The aim of this series is to determine at which biaxial strain in the (0001) plane the band gap of Ga3AlAs4 (P3m1) reaches 0.56 eV, within 0.01 eV. Calculations with PBEsol in VASP 6.6.1 are used to answer this. Only the settings 0, +0.5, +1 and +1.5 % are open to calculation in the present work.

The initial run was made at +1 % and produced 0.49 eV. The value falls short of the target, but from one run it cannot be told which way to go. A second calculation at +0.5 % was carried out for this reason and yielded 0.53 eV. On a straight-line estimate through the last two results, the target lies at about +0.12 %. The next run was therefore made at 0 %, the nearest possible setting, and gave 0.56 eV. The tolerance is met, and the search is accordingly closed.